The minimum direct gap is to be calculated with SCAN in VASP, one crystal at a time, until one of 9 crystals of space group Imm2 that contain sulfur is found with a value of 1.449 eV, within 0.050 eV. Lattice and atomic positions were taken from an earlier relaxation carried out with r2SCAN. Known values of the mean atomic mass for the candidates are as follows.

```
candidate   mean atomic mass (u)
Mg5TeSeS3                     42
MgCd2S3                       58
Cd2HgTe2S                    119
Zn5Te2Se2S                    77
Cd5TeSeS3                     86
LaSc3S6                       47
Zn5TeSeS3                     63
GaBiTeS2                      94
Cd3SeS2                       80
```

In earlier results for crystals of space group Imm2 that contain sulfur, those with a higher mean atomic mass mostly had a smaller minimum direct gap. This trend is used to decide which candidate to try next. The first run is for Cd5TeSeS3 and gives 0.817 eV. The result lies below the target, which points to a lower mean atomic mass. The next candidate is Zn5TeSeS3, with 63 u, and it gives 1.576 eV. Since the value is too high, the next crystal should have a higher mean atomic mass. The choice is Zn5Te2Se2S, at 77 u, and it yields 1.419 eV. With this the search is complete. This crystal meets the target of 1.449 eV within the tolerance.